The question here: at what pressure does the density of SiC (wurtzite) reach 3.356 g/cm³, within 0.010 g/cm³? We answer it with MEAM calculations in LAMMPS. Only the settings 0, 5, 10 and 15 GPa can actually be computed here.

A first run at 0 GPa comes out at 3.217 g/cm³. The current value is too low. From physics, pressure raises the density, so the search moves on to 10 GPa. The result is 3.349 g/cm³. This lands close enough to 3.356 g/cm³, and we stop.